At what biaxial strain in the (11-20) plane does YScIn2N4 (P3m1) reach a density of 5.50 g/cm³, within 0.02 g/cm³? I addressed this with a series of r2SCAN calculations in VASP. Calculations can be carried out only at the following settings: -3, -1.5, 0, +1.5 and +3 %.

My first run used +1.5 % and gave a value of 5.42 g/cm³.

The value obtained so far was too low. Since stretching a crystal usually lowers its density, I chose 0 % as the next setting, which gave 5.50 g/cm³. With this value inside the tolerance, I stopped the search after two runs in total.